# Tuning the effective hole mass of InSe (P6_3/mmc) by share of In replaced by Al

This search seeks the share of In replaced by Al for which InSe (P6_3/mmc) has an effective hole mass of 0.44 mₑ, with a tolerance of 0.01 mₑ. Each run is an r2SCAN+D3(BJ) calculation performed in VASP. Calculations are available only at the following settings: 0, 12.5, 62.5, 75 and 100 %.

The search begins at 100 %, where the result is 0.50 mₑ. The first run lay at the limit of the available settings, and its value is too high. Of the settings left, 75 % is taken next. The result is 0.43 mₑ. The result lies within the tolerance, so the search is concluded.